The search described below seeks the share of Sn replaced by Ge at which Sn3SeS5 (single layer) has a band gap of 1.111 eV, within 0.040 eV, with every run done with PBE in GPAW. Runs are available at 0, 33.3, 66.7 and 100 % and at no other settings, which means the setting in question can only be one of these.

The initial run is made at 100 % and gives 0.561 eV. With the first run placed at an extreme setting and its result too low, the remaining choices all lay on one side of it. The search therefore continued with 66.7 %, and the result there was 0.819 eV. A linear estimate from the last two results places the target near 29 %. The closest setting available is 33.3 %, where the value is 1.108 eV. The result is within the tolerance of the target, which concludes the search.